**On finding a specified maximum zone-centre phonon frequency without LO shift among crystals that contain lanthanum**

The question is which of 12 crystals that contain lanthanum has a maximum zone-centre phonon frequency without LO shift of 346.3 cm⁻¹, within 20.0 cm⁻¹. The maximum zone-centre phonon frequency without LO shift is calculated for one candidate at a time with PET-OMat-S in UPET. The bulk modulus of each candidate is known from earlier calculations and is listed in the following table.

| candidate | structure | bulk modulus (GPa) |
|---|---|---|
| LaPd2Si | R-3m | 93.35 |
| La2ZnAg | P4/mmm | 45.28 |
| La3ScAl2O9 | P4/mmm | 177.34 |
| LaSc2FeO6 | R3 | 145.04 |
| LaGaAu | P6_3/mmc | 66.06 |
| RbLaV2O6 | Fm-3m | 167.64 |
| LaCoAgSi2 | I-4m2 | 103.38 |
| LiLaGeP2 | Pmmm | 62.18 |
| LaCeAl2Sn2 | P-6m2 | 56.29 |
| La2ScFeO6 | R-3 | 133.76 |
| LaLuH6 | R-3m | 83.93 |
| LaNdCrGa6 | F-43m | 67.90 |

The selection relies on a trend found earlier for crystals that contain lanthanum: a higher bulk modulus mostly accompanies a higher maximum zone-centre phonon frequency without LO shift.

The search begins with RbLaV2O6. Its maximum zone-centre phonon frequency without LO shift is 745.9 cm⁻¹.

The result exceeds the target. The next candidate is therefore LaPd2Si, whose bulk modulus is lower at 93.35 GPa. Its result is 276.1 cm⁻¹.

A straight line through the two latest results reaches the target at a bulk modulus near 104.45 GPa. With 103.38 GPa, LaCoAgSi2 is the nearest remaining candidate and gives 337.4 cm⁻¹.

With this result the search among the crystals is complete, after three runs.